# Finding the right density of states near the Fermi level among films with (110) faces that contain zinc

Here the search runs over 12 films with (110) faces that contain zinc: the aim is a density of states near the Fermi level of 0.41 states/eV per atom, within 0.04 states/eV per atom, and each candidate is calculated on its own with PBEsol in GPAW.

The table that follows sets out the mean nearest-neighbour distance for each candidate, taken from earlier calculations.

| candidate | crystal structure | film | mean nearest-neighbour distance (Å) |
|---|---|---|---|
| Zr2ZnPd(110) | – | 10 Å, Pd at the surface | 2.81 |
| Sc2ZnPt(110) | Heusler | 4.6 Å | 2.64 |
| SrZn2N2(110) | P2/m | 7.6 Å | 2.04 |
| Ti2ZnSi(110) | Pmmm | 4.5 Å | 2.61 |
| LiZn(110) | CsCl type | 12.9 Å | 2.64 |
| Zr2Hf2ZnAg(110) | – | 9 Å, Ag at the surface | 2.84 |
| Li2ZnGe(110) | F-43m | 6.5 Å | 2.57 |
| Ti6Zn2HgSn3(110) | – | 7 Å, Zn at the surface | 2.79 |
| Mn3Zn2Te5(110) | – | 10 Å, Zn at the surface | 2.76 |
| ZnAlPd(110) | – | 8 Å, Zn at the surface | 2.49 |
| V2ZnAl(110) | P4/mmm | 7.3 Å | 2.54 |
| Hf4ZnAu(110) | – | 9 Å, Zn at the surface | 2.88 |

Previous results for films with (110) faces that contain zinc suggest a useful rule: where the mean nearest-neighbour distance is larger, the density of states near the Fermi level is mostly higher too. The search makes use of this.

1. The search opens with Mn3Zn2Te5(110), and the result is 0.49 states/eV per atom.
2. Too high, so we turn to a smaller mean nearest-neighbour distance, choosing Sc2ZnPt(110) (2.64 Å), which gives 1.11 states/eV per atom.
3. Contrary to the rule of thumb, Sc2ZnPt(110) takes us further from the target, a reminder that the mean nearest-neighbour distance is not the whole story. We carry on. To bring the value down, the next choice has a smaller mean nearest-neighbour distance: SrZn2N2(110), at 2.04 Å, giving 0.16 states/eV per atom.
4. That is too low, so the next candidate should have a larger mean nearest-neighbour distance: ZnAlPd(110), with 2.49 Å. It gives 0.39 states/eV per atom.

This is the crystal being sought, so the search ends here.